**Exercise: choosing among crystals of three elements by minimum direct gap**

Among 12 crystals of three elements, we seek a minimum direct gap of 1.9 eV, within 0.1 eV. Each trial is one HSE06+D3(BJ) calculation in VASP 6.6.1. Structures: relaxed with PBE before the calculations reported here.

The candidates, with their known mean atomic mass:

```
candidate          mean atomic mass (u)
AlInO3 (P6_3/mmc)                    38
Ag2BrCl (P4/mmm)                     83
CuSbSe2 (Pnma)                       86
GaInS3 (P6_3/mmc)                    56
Al4As3P (Cm)                         45
AlInS3 (P6_3/mmc)                    48
Ga5As2P3 (R3m)                       59
K2BrCl (P4/mmm)                      48
MgCuF3 (P2/m)                        29
ZnCdO2 (P3m1)                        52
Si4PbC5 (R3m)                        38
ZnGeN2 (Pna2_1)                      42
```

Use the trend found earlier for crystals of three elements: a higher mean atomic mass mostly means a smaller minimum direct gap. Candidate 1 is GaInS3, which gives 0.7 eV. Too low, so the next pick has a lower mean atomic mass: ZnGeN2, 42 u, giving 3.0 eV. Too high, so the next pick has a higher mean atomic mass: ZnCdO2, 52 u, giving 1.2 eV. The result is below the target, so we move to a lower mean atomic mass and take Al4As3P, at 45 u. Result: 2.5 eV. The result is above the target, so we move to a higher mean atomic mass and take AlInS3, at 48 u. Result: 2.0 eV. The search ends here: this crystal is the one sought, after five runs.